Tuning the band gap of Mo2Se3S (P3m1) by biaxial strain in the (0001) plane

The aim was to find the biaxial strain in the (0001) plane at which the band gap of Mo2Se3S (P3m1) came to 0.431 eV, within 0.009 eV. The runs used LDA in SIESTA. Only a fixed set of settings was available for the simulations: -1, 0, +1 and +2 %.

Starting at +1 %, the calculation returned 0.574 eV.

Too high, and with only one point the direction was unknown. A second run at -1 % gave 0.613 eV.

Moving away from the target prompted a turn to +2 %, giving 0.431 eV.

The value was within the tolerance of the target, which ended the search after three runs.

Each run mentioned above is listed here in the order in which it was done.

```
strain (%),band gap (eV)
1,0.574
-1,0.613
2,0.431
```